Calculations with GLLB-SC in GPAW are used to search 10 crystals that contain barium for an effective electron mass of 0.511 mₑ, within 0.030 mₑ. One candidate is calculated at a time. Structural relaxation was carried out in advance with PBEsol, not with the method used for the values reported here. Earlier calculations provide the band gap for each candidate. These values are given in the following table.

```
candidate          band gap (eV)
Ba2ZnMoO6 (Fm-3m)            4.0
BaSb2O6 (P-31m)              5.7
BaIF (P4/nmm)                6.5
BaLiGaP2 (I-4m2)             1.4
BaMg2As2 (P-3m1)             2.3
BaCSIN (P2_1/m)              5.2
BaBeTe2 (R-3m)               1.6
BaBrF (P4/nmm)               8.3
BaClF (P4/nmm)               9.4
BaCa2As2 (Cmc2_1)            1.9
```

Within crystals that contain barium, earlier results show a larger effective electron mass for most of those with a larger band gap. This serves as a guide in choosing among the candidates. The first candidate is BaLiGaP2, whose effective electron mass comes out as 0.368 mₑ. Since the result falls short of the target, the next candidate should have a larger band gap. This is BaMg2As2 (2.3 eV), which gives 0.387 mₑ. The linear estimate based on the last two results corresponds to a band gap of approximately 8.2 eV. The next candidate is therefore BaBrF, with 8.3 eV, which gives 0.512 mₑ. This is the crystal in question, and no further candidates are examined.